A target density among crystals that contain nitrogen

Aim: among 11 crystals that contain nitrogen, find one with a density of 3.54 g/cm³, within 0.20 g/cm³. Candidates are calculated one by one with PBEsol in VASP 6.6.1.

The mean atomic mass of each candidate is already known and is listed below.

```
candidate           mean atomic mass (u)
AlInB4N6 (Cm)                         22
ZrTaV2N4 (R-3m)                       54
BN (zinc blende)                      12
PdCN2 (P6_3/mmc)                      37
MgGeBiN (P3m1)                        80
ScInCo6N2 (P4/mmm)                    54
W6P5N (P-62m)                        106
Ba10Br4N5Cl (R-3m)                    90
In2AsN (I-42d)                        80
AlSn3N (Pm-3m)                        79
Ge2SnN4 (P2_1/m)                      46
```

For crystals that contain nitrogen, earlier results link a higher mean atomic mass with a higher density in most cases. That trend steers the choice of candidate. Starting with Ba10Br4N5Cl, the result is 5.25 g/cm³. That is too high, so next comes a crystal with a lower mean atomic mass: AlSn3N, at 79 u. It gives 6.35 g/cm³. For AlSn3N, the result moved away from the target rather than towards it. Mean atomic mass is therefore not the whole story. The search continues. Since the value is too high, Ge2SnN4 is chosen for its lower mean atomic mass of 46 u. Its result is 5.54 g/cm³. Too high. The next candidate should have a lower mean atomic mass, so AlInB4N6 (22 u) is tried. It gives 4.71 g/cm³. Above the target, so the search moves to a lower mean atomic mass. BN, with 12 u, gives 3.51 g/cm³. Having found the crystal that meets the target, the search stops after five runs.